Among 13 films with (11-20) faces, we look for one with an electron affinity of 3.5 eV, within 0.1 eV. We calculate candidates one by one with PBEsol in the unnamed code. We already know the band gap of each candidate from previous calculations. The values are as follows.

| candidate | crystal structure | film | band gap (eV) |
|---|---|---|---|
| In4As2PN(11-20) | R3m | 8.1 Å | 0.680 |
| Zn2BeTeSe2(11-20) | P3m1 | 6.0 Å | 1.676 |
| Si6GeC(11-20) | R3m | 3.7 Å | 0.497 |
| In2AsN(11-20) | R3m | 5.8 Å | 0.249 |
| HgZnTe2(11-20) | R3m | 8.9 Å | 1.100 |
| GaAlP2(11-20) | R3m | 9.6 Å | 0.894 |
| ScZnGaO4(11-20) | R3m | 4.9 Å | 2.524 |
| MgZnSe2(11-20) | R3m | 10.2 Å | 2.133 |
| Ga2AsP(11-20) | P3m1 | 3.9 Å | 1.825 |
| MgZn4SeS4(11-20) | R3m | 5.8 Å | 2.393 |
| GaAgBrN(11-20) | R3m | 6.7 Å | 0.892 |
| Mg3P2(11-20) | P-3m1 | 8.3 Å | 0.907 |
| InCuO2(11-20) | R-3m | 8.3 Å | 0.296 |

Earlier results for films with (11-20) faces show that those with a larger band gap mostly have a smaller electron affinity. We use this to guide the choice.

1. For Zn2BeTeSe2(11-20), our first candidate, the electron affinity is 3.9 eV.
2. Too high. A larger band gap should help, so we try MgZn4SeS4(11-20) (2.393 eV) and get 3.5 eV.

That value matches the target, 3.5 eV, and the search ends after two runs.